The question here is at which biaxial strain in the (001) plane the density of Cu2SeSO8 (Amm2) reaches 4.517 g/cm³, within 0.008 g/cm³. I answered it with PET-OMat-S+D3(BJ) calculations in UPET 0.3.1. We were limited to runs at -3, -2, -1 and 0 %.

At 0 %, the first run gives 4.350 g/cm³. So far the result is too low. Since stretching a crystal usually lowers its density, the next setting should be -1 %. The run with -1 % gives 4.407 g/cm³.

A straight line through the last two runs reaches the target at about -2.9 %. The nearest available setting is -3 %. It gives 4.518 g/cm³. The result matches 4.517 g/cm³ within the tolerance. So the search stops after three runs.